Using pressure to adjust the elastic constant C44 of Al (fcc)

For Al (fcc), the elastic constant C44 depends on the pressure. We look for the setting that gives 45 GPa, within 1 GPa, using PBEsol in Quantum ESPRESSO. Not every setting can be computed. The runs are limited to 0, 3, 6 and 12 GPa.

The search begins at 0 GPa, and this run gives 38 GPa.

The opening run, at one extreme of the settings, fell short of the target. Because of this, only settings on one side are left. We try 3 GPa next and obtain 45 GPa. This is within the tolerance of the target, so the search ends after two runs.